We search for the share of Te replaced by Se that brings the lattice parameter c of Zn4Cd2Te3S3 (Cm) to 11.8592 Å ± 0.0300 Å. All runs use Stillinger-Weber in LAMMPS 22 Jul 2025. Only the settings 0, 33.3, 66.7 and 100 % can be used.

The search begins at 100 %, which gives 11.3348 Å. The first run used a setting at one end of the range. Its result was too low. Only settings on one side remain, so the next run uses 33.3 %. It gives 11.6641 Å. The last step went the right way but not far enough. The next run is at 0 %. It gives 11.8423 Å. The result meets the target of 11.8592 Å within the tolerance. The search ends after three runs.